# Screening crystals that contain oxygen for a given volume per atom

This search runs through 10 crystals that contain oxygen one at a time, calculating the volume per atom with PBE in CP2K, until one gives 12.54 Å³ within 0.10 Å³. Known beforehand for all candidates is the mean atomic mass, given here:

| candidate | mean atomic mass (u) |
|---|---|
| CaHf2SnO6 (Amm2) | 61.18 |
| HfTi3O8 (P2/c) | 37.51 |
| Sc2O3 (P-3m1) | 27.58 |
| Al2O3 (C2/m) | 20.39 |
| Cs2TaNbO6 (P4/mmm) | 63.57 |
| CaZrRuPbO6 (F-43m) | 53.56 |
| Ti2SnPb3O9 (P4mm) | 65.34 |
| BaCaZr2O6 (Amm2) | 45.59 |
| Ge2CO6 (C222) | 28.14 |
| Y2TeO2 (I4/mmm) | 67.48 |

For crystals that contain oxygen, earlier results link a higher mean atomic mass to a larger volume per atom in most cases. Candidates are chosen with this in mind.

1. The search starts with Sc2O3, which gives 11.22 Å³.
2. Since the value is below the target, the search moves to a higher mean atomic mass. HfTi3O8, at 37.51 u, yields 12.29 Å³.
3. This is too low, so the next candidate has a higher mean atomic mass: BaCaZr2O6, with 45.59 u. It gives 14.94 Å³.

Total: three runs. Expected mean atomic mass of the wanted crystal, from the data and the guiding rule: 37.51 u to 45.59 u. No untried candidate lies within these bounds, so the search closes here. The closest result was that of HfTi3O8, with 12.29 Å³.